# Screening single layers for a target electron affinity

Calculations with HSE06 in Quantum ESPRESSO 7.5 are run on 15 single layers in turn. The aim is an electron affinity of 5.556 eV. The tolerance is 0.100 eV. The calculations start from structures that had already been relaxed with PBEsol.

The table below gives the known band gap of each candidate. The values are taken from earlier calculations.

| candidate | band gap (eV) |
|---|---|
| MnCdCl4 | 4.43 |
| CrBr2Cl | 3.23 |
| AgCl | 3.27 |
| MoS3 | 1.05 |
| AlB2N3 | 4.80 |
| ZrHf2S6 | 1.76 |
| AgBr | 2.95 |
| CrFeBr6 | 2.50 |
| CaMg2Br6 | 5.89 |
| ZrHf4TiS12 | 1.47 |
| AlN | 4.00 |
| MgI2 | 4.88 |
| AgI | 3.21 |
| CdI2 | 3.51 |
| AlP | 3.20 |

For single layers, earlier results show a trend. Where the band gap is larger, the electron affinity is mostly smaller. The choice of candidates follows this trend.

The first candidate is AlP. Its electron affinity comes out as 2.623 eV. The value is too low. ZrHf4TiS12 is calculated next, because its band gap of 1.47 eV is smaller. The result is 5.300 eV. The last two results define a straight line in band gap. This line meets the target near 1.30 eV. MoS3 is nearest to that, at 1.05 eV, and gives 5.556 eV. This crystal is the one that was looked for. The search ends here.